# Adjusting the pressure to set the minimum direct gap of ZnSnO2 (P4mm)

The target is a minimum direct gap of 1.55 eV for ZnSnO2 (P4mm), with a tolerance of 0.03 eV. We vary the pressure and calculate each setting with PBE+D3(BJ) in Quantum ESPRESSO. The choice is limited to 0, 2, 4 and 6 GPa. Runs at other settings are not possible.

The search begins at 0 GPa, with a result of 1.82 eV. Because the first run already sat at the end of the range and came out too high, every remaining setting lies on one side of it. We therefore continued with 2 GPa and obtained 1.57 eV. Since this is within the tolerance, we stop here.